**Finding the biaxial strain in the (100) plane that gives Al2AsPO8 (P222) the wanted density**

Goal: find the biaxial strain in the (100) plane at which the density of Al2AsPO8 (P222) is 2.813 g/cm³, give or take 0.007 g/cm³. The calculations are done with SevenNet-0+D3(BJ) in SevenNet. The available settings are -2.4, -1.6, -0.8 and 0 %, and no others can be run.

The first run, at 0 %, gives 2.769 g/cm³. We know that stretching a crystal usually lowers its density. With the current value too low, that points toward -0.8 %, which comes out at 2.812 g/cm³. This is close enough to the target of 2.813 g/cm³, which ends the search after two runs.